### Screening crystals of four elements for a chosen minimum direct gap

I go through 8 crystals of four elements one by one, calculating the minimum direct gap with vdW-DF in SIESTA, until one is within 0.1 eV of 2.4 eV. Before these calculations I had relaxed all crystal structures with r2SCAN+D3(BJ).

Known mean atomic mass of each candidate:

```
candidate         mean atomic mass (u)
InBAsN (Amm2)                       54
WMo3Se4S4 (R3m)                     76
GaBAsN (Amm2)                       42
Hf2TiSe3S3 (Cm)                     82
AlBAsN (Amm2)                       32
SrBiS2F (P4/nmm)                    76
H5C5N3O (P-1)                        9
PtSnSe2S2 (P2/m)                    89
```

My choice follows earlier results for crystals of four elements, in which a higher mean atomic mass mostly came with a smaller minimum direct gap.

First candidate: InBAsN. Its minimum direct gap comes out as 1.2 eV. Since the value is too low, I pick H5C5N3O, whose mean atomic mass is lower at 9 u. Result: 2.4 eV. It matches 2.4 eV within the tolerance, so this is the crystal I wanted.